Dependence of the electron mean free path at 300 K of Ag (P6_3/mmc) on pressure

At what pressure does the electron mean free path at 300 K of Ag (P6_3/mmc) reach 53 nm within 1 nm? Runs with PBEsol in the unnamed code settle this. Calculations are available only at 0, 2.5, 5 and 7.5 GPa, so the answer must be chosen from these settings.

At 2.5 GPa, the starting point, the result is 50 nm.

This is too low, and one run does not show which way to go, so a second run follows at 0 GPa. It gives 47 nm.

A linear estimate places the target at about 5.0 GPa. At 5 GPa, the nearest available setting, the result is 53 nm.

With this result inside the tolerance, the search stops.